The task is to find, among 12 elemental crystals, one with a Young's modulus of 1178 GPa within 20 GPa. The Young's modulus is calculated with r2SCAN in the unnamed code, candidate by candidate. The table lists the mean nearest-neighbour distance of each candidate as obtained in earlier calculations.

| candidate | structure | mean nearest-neighbour distance (Å) |
|---|---|---|
| Zr | fcc | 3.2062 |
| Cu | fcc | 2.5283 |
| Mn | bcc | 2.4110 |
| Sb | bcc | 3.2705 |
| Si | P6_3/mmc | 2.3528 |
| Sn | P6_3/mmc | 2.8394 |
| Ba | bcc | 4.3880 |
| Co | Fd-3m | 2.4179 |
| Li | fcc | 3.0977 |
| C | diamond | 1.5416 |
| Ru | hcp | 2.6424 |
| Ca | fcc | 3.9363 |

The choice is guided by earlier results for elemental crystals: there, a larger mean nearest-neighbour distance mostly means a lower Young's modulus.

Run 1, Li: 14 GPa.

The value falls short, so we choose a smaller mean nearest-neighbour distance. C, with 1.5416 Å, gives 1171 GPa.

This crystal fits the target within tolerance, so the search stops here.